### Searching among films with (100) faces for a chosen ionisation energy

The task is to find, among 10 films with (100) faces, one with an ionisation energy of 6.175 eV, give or take 0.100 eV. Candidates are calculated one by one with LAK in VASP 6.6.1. Each structure had first been relaxed with PBE, a separate method from that used for the calculations themselves.

Previous calculations supply the band gap of all the candidates, gathered in the table below.

| candidate | crystal structure | film | band gap (eV) |
|---|---|---|---|
| LaSbSe2O(100) | P4/nmm | 8.1 Å | 1.1 |
| Cd3TeSeS(100) | Imm2 | 8.9 Å | 1.6 |
| GeO2(100) | rutile | 11.2 Å | 2.7 |
| YTeF(100) | P4/nmm | 12.2 Å | 1.3 |
| HfTiO4(100) | P-42_1m | 9.5 Å | 3.5 |
| ZnSnO3(100) | C2/m | 18.9 Å | 1.2 |
| Zn3Cd2TeSe4(100) | Imm2 | 8.5 Å | 2.0 |
| Cd4HgS5(100) | I-4m2 | 8.4 Å | 1.8 |
| Zr3Hf2O10(100) | – | 9 Å, Hf at the surface | 3.6 |
| In3Sb2As(100) | I-4m2 | 9.2 Å | 0.9 |

The choice is guided by what earlier results show for films with (100) faces: those with a larger band gap mostly also have a higher ionisation energy.

The first candidate is LaSbSe2O(100), with an ionisation energy of 5.221 eV.

The last result is too low. Going to a larger band gap means Cd4HgS5(100), with 1.8 eV, and its result is 6.235 eV.

This crystal is the one the search set out to find.